## Searching over the pressure for a wanted density of Al4In3As4P3 (R3m)

Our goal is a density of 4.48 g/cm³ for Al4In3As4P3 (R3m), within 0.01 g/cm³, and the setting we can change is the pressure. We find it by running PET-OMAD-S+D3(BJ) calculations in UPET 0.3.1. To answer this, we work with a short list of settings: 0, 1.5, 3 and 4.5 GPa. No other settings can be used for the runs.

As a starting point we choose 0 GPa, and the calculation gives 4.31 g/cm³. Let us use what we know from physics. The current value is too low, and pressure raises the density. That points us toward 1.5 GPa, and the calculation gives 4.39 g/cm³.

The last two runs define a straight line, and that line reaches the target near 3.2 GPa. The closest setting on offer is 3 GPa. It gives 4.48 g/cm³. This is within the tolerance, so we stop. In total the search needed three runs.